Which of 14 gallium-doped crystals has a substitution energy of 0.412 eV, within 0.060 eV? To answer this, the substitution energy is calculated with PBE in GPAW 26.7.0 for one candidate after another.

The following table gives the change in volume per atom of the candidates, based on earlier calculations.

| candidate | crystal structure | defect | change in volume (%) |
|---|---|---|---|
| AuPtSn4 | R-3m | Ga-doped, cell of 24 atoms | −1.45 |
| SiGe | Pmma | Ga-doped, cell of 32 atoms | 0.21 |
| Cd3Se2S | P-3m1 | Ga-doped, cell of 24 atoms | −0.98 |
| Zn6TeS5 | Cm | Ga-doped, cell of 24 atoms | 2.06 |
| GeSiC2 | R3m | Ga-doped, cell of 28 atoms | 1.07 |
| Si2Ge | P-3m1 | Ga-doped, cell of 24 atoms | 0.24 |
| Sn4SeS7 | R3m | Ga-doped, cell of 24 atoms | −2.09 |
| Si11Ge | C2 | Ga-doped, cell of 36 atoms | 0.56 |
| Co3RhSi4 | R3 | Ga-doped, cell of 32 atoms | 0.83 |
| LiZn | Fd-3m | Ga-doped, cell of 32 atoms | 0.30 |
| AlIn2As3 | I-4m2 | Ga-doped, cell of 30 atoms | 0.20 |
| LiAg2 | P-3m1 | Ga-doped, cell of 27 atoms | 0.00 |
| SiC | zinc blende | Ga-doped, cell of 32 atoms | 1.45 |
| W4Si7Ge | Amm2 | Ga-doped, cell of 24 atoms | 0.78 |

The selection is guided by a trend seen in earlier results for gallium-doped crystals: a larger change in volume per atom mostly comes with a higher substitution energy. We start with Ga-doped Zn6TeS5, which gives 1.227 eV. Since the value is too high, the next choice is Ga-doped Co3RhSi4, with a smaller change in volume per atom of 0.83 %. The result is 0.501 eV. A linear estimate from the last two results places the target near a change in volume per atom of 0.68 %. The closest remaining candidate is Ga-doped W4Si7Ge (0.78 %), which gives 0.452 eV. With this result, the search for a crystal near 0.412 eV is complete.